Target: a bulk modulus of 175 GPa within 6 GPa, among 10 crystals of three elements. Each candidate is calculated in turn with PET-MAD-S 1.6 in UPET. Each candidate's mean nearest-neighbour distance is already known from earlier calculations:

```
candidate         structure  mean nearest-neighbour distance (Å)
OsTeSe               Pmn2_1                               2.5572
Ag3Au3Sn2              Pmm2                               2.9032
CaBe2N2               P-3m1                               1.8698
V2W5N7                 Amm2                               2.1414
ScGa5N6                  Cm                               1.9509
Cd2PI                   R3m                               2.6060
In5As4N                 R3m                               2.4909
ScAuHg2             Heusler                               2.9576
CsCdCl3    cubic perovskite                               2.8451
HfPtSi         half-Heusler                               2.6259
```

Earlier results for crystals of three elements show that a larger mean nearest-neighbour distance mostly goes with a lower bulk modulus. This guides the choice of candidates. First candidate: Ag3Au3Sn2, 86 GPa. Since the result falls short, the next pick has a smaller mean nearest-neighbour distance: In5As4N at 2.4909 Å, yielding 62 GPa. The result for In5As4N runs against the rule of thumb, showing that more than mean nearest-neighbour distance matters. The search continues. Since the target is undershot, the next candidate is ScGa5N6, whose mean nearest-neighbour distance is smaller at 1.9509 Å, and it returns 177 GPa. This crystal is the one looked for, and the search ends here.